# A target band gap among crystals that contain gallium

To find a band gap of 1.2 eV within 0.1 eV among 10 crystals that contain gallium, the candidates are calculated one by one with revTPSS in VASP. All calculations start from structures relaxed beforehand with PBEsol.

The following table gives the known mean atomic mass of every candidate.

| candidate | mean atomic mass (u) |
|---|---|
| Ga5Sb4As (R3m) | 91.1 |
| Ga5As2P3 (R3m) | 59.1 |
| AlGa2InS6 (R3) | 47.4 |
| La2Al3Ga3Pd4 (P6/mmm) | 82.8 |
| La2Al3Ga3Pd2Pt2 (P-3m1) | 97.6 |
| YGa3N4 (Amm2) | 44.3 |
| La2Al3Ga3Pt4 (P6/mmm) | 112.4 |
| Ga3In2As5 (I-4m2) | 81.3 |
| Ga2PN (P3m1) | 46.1 |
| GaHO2 (Pnma) | 25.7 |

Among crystals that contain gallium, a higher mean atomic mass mostly goes with a smaller value of band gap, according to earlier results. The search makes use of this. Starting with GaHO2, the band gap is found to be 3.7 eV. Because the result is too high, La2Al3Ga3Pd4 is calculated next. Its mean atomic mass of 82.8 u is higher, and it yields 0.0 eV. A straight line through the last two results places the target at a mean atomic mass of about 64.3 u. Of the remaining candidates, Ga5As2P3 comes closest with 59.1 u, and it gives 1.2 eV. This is the crystal that was looked for, and the search ends.